Problem: for Ca2Mn3O8 (C2/m), which share of Mn replaced by Ti brings the band gap to 0.88 eV within 0.03 eV? Each trial is a PBEsol calculation in VASP 6.6.1. Only the settings 0, 33.3, 66.7 and 100 % can be used for runs.

The first run, at 0 %, gives 0.82 eV.
The first run, at an end of the range, falls short, so the remaining candidates all lie on one side of it. The next, 66.7 %, yields 1.82 eV.
The results at 0 % and 66.7 % bracket the target. The next run is at 33.3 %, in between, and gives 0.97 eV.
The search ends without a match: 0 % and 33.3 % are neighbouring settings whose results bracket 0.88 eV, yet both miss the tolerance. Closest is 0 % (0.82 eV). Linear interpolation places 0.88 eV at about 13 %.